This search looks among 10 crystals that contain boron for a band gap of 1.5 eV, within 0.2 eV, calculating one candidate at a time with MS2 in GPAW.

For the candidates, earlier calculations provide the mean nearest-neighbour distance listed here.

```
candidate,structure,mean nearest-neighbour distance (Å)
BP,wurtzite,1.955
LuNi2B2C,I4/mmm,1.829
LuBO3,R-3c,1.549
BAsO4,I-4,1.511
InBP2,P-4m2,2.173
MnRh3B2C2,P-6m2,1.986
BN,NiAs type,1.746
BAs,wurtzite,2.062
BaB6,Pm-3m,1.942
BN,wurtzite,1.557
```

Among crystals that contain boron, a larger mean nearest-neighbour distance has mostly gone with a smaller band gap in earlier results. The search uses this as a guide.

The first candidate is InBP2, with a band gap of 0.6 eV.

BAs follows, as its mean nearest-neighbour distance of 2.062 Å is smaller and the last result was too low. The result is 1.5 eV.

This is within the tolerance of the target, so this crystal is the one sought.